### The effective electron mass of crystals that contain hafnium and a search for a chosen value

We are looking for a crystal among 14 crystals that contain hafnium whose effective electron mass is 0.532 mₑ to within 0.030 mₑ. The effective electron mass is calculated for one candidate after another, using PBE in GPAW. We begin with what earlier calculations tell us: the band gap of every candidate, shown in the table below.

| candidate | band gap (eV) |
|---|---|
| CaHfO3 (cubic perovskite) | 3.649 |
| HfC (zinc blende) | 0.283 |
| Ba2SrHf3O9 (P-3m1) | 3.592 |
| ZrHfSe4 (Pmmn) | 0.288 |
| Zr3HfO8 (P-4m2) | 4.127 |
| HfSeS (R3m) | 0.348 |
| Mg2ZrHfO6 (I4/m) | 2.069 |
| ZrHf3O8 (C222) | 4.039 |
| ZrHf2SiO8 (I-4m2) | 4.154 |
| ZrHf2SnO8 (Pmm2) | 2.463 |
| MgHfTiPbO6 (R3m) | 2.732 |
| HfWO5 (Pmn2_1) | 0.944 |
| Ba2Hf2SO5 (Pmmm) | 2.235 |
| ZrHf2SiO8 (P2) | 3.644 |

Our choice was guided by earlier results for crystals that contain hafnium, which show that those with a larger band gap mostly also have a larger effective electron mass. We start with HfSeS. Its effective electron mass is 0.275 mₑ. This is too low, so we next take a crystal with a larger band gap: Mg2ZrHfO6, whose band gap is 2.069 eV. It gives 0.331 mₑ. The result is below the target. Following the rule of thumb, we turn to a larger band gap and try Ba2SrHf3O9 (3.592 eV), which gives 0.483 mₑ. A straight line through the last two results puts the target at a band gap of about 4.083 eV. Of the candidates left, Zr3HfO8 comes nearest, with 4.127 eV, and it gives 0.866 mₑ. A linear estimate from the last two results points to a band gap of roughly 3.660 eV. Among the crystals not yet calculated, CaHfO3 is nearest at 3.649 eV, and we obtain 0.524 mₑ. With this result the crystal meets the requirement, and the search stops.